## Locating the share of Rb replaced by K at which RbTaO3 (C2/m) attains a required volume per atom

To identify the share of Rb replaced by K giving a volume per atom of 16.23 Å³ (tolerance 0.05 Å³) for RbTaO3 (C2/m), we performed PBEsol calculations in VASP 6.6.1 at several settings. Runs are available at 0, 25, 50, 75 and 100 % and at no other settings.

We began at 50 %, which yields 16.07 Å³.

This is too low, and since a single run does not indicate which direction to take, a second run was performed at 25 %. It gives 16.33 Å³. Although the target of 16.23 Å³ is bracketed by the results for the adjacent settings 25 % and 50 %, both lie outside the tolerance. Of the two, 25 % gives the closer value, 16.33 Å³. Linear interpolation suggests that the target would be reached at roughly 35 %.